# The biaxial strain in the (001) plane required for a chosen strain normal to the plane in Nb2AsP (Pc)

Our task is to locate the biaxial strain in the (001) plane that brings the strain normal to the plane of Nb2AsP (Pc) to 1.777 %, within 0.300 %, by means of PBEsol calculations in GPAW. Only the settings -3, -1.5, +1.5 and +3 % may be used for runs. Intermediate values are not accessible.

We begin at −3 %, which yields 3.256 %. We know from physics that a crystal that is stretched in a plane usually gets thinner across it. With the present value too high, the appropriate next setting is +1.5 %, and the calculation there gives −1.527 %.

A straight line through the last two runs reaches the target at about −1.6 %. The nearest available setting is −1.5 %, which gives 1.607 %. This lies within the tolerance of the target, and the search ends here after three runs.